At which biaxial strain in the (0001) plane does the density of Cd2SeS (P3m1) reach 5.14 g/cm³, within 0.01 g/cm³? I ran PBEsol calculations in Quantum ESPRESSO 7.5 to find out. Calculations were possible at 0, +0.75, +1.5 and +2.25 %, and at no other settings.

Starting at 0 % gives 5.27 g/cm³. The value so far is too high. Since stretching a crystal usually lowers its density, the next run goes to +1.5 %, which gives 5.18 g/cm³. A linear estimate gives about +2.17 %. The closest available setting is +2.25 %, with 5.14 g/cm³. That is within the tolerance, so the search stops here.